Runs with PBE in the unnamed code are used to determine the biaxial strain in the (0001) plane at which ZnCdTe2 (R3m) has a volume per atom of 33.633 Å³, within 0.090 Å³. Runs can be carried out at -2, -1, 0, +1 and +2 %, and nowhere in between.

At 0 %, the first calculation gives 32.803 Å³. At this stage the result is too low. It is known that stretching a crystal usually gives it more volume, so the search moved to +2 %, which gave 33.673 Å³. The result is within the tolerance, and no further runs are needed. An interpolation between the runs puts the point of exactly 33.633 Å³ at roughly +1.91 %.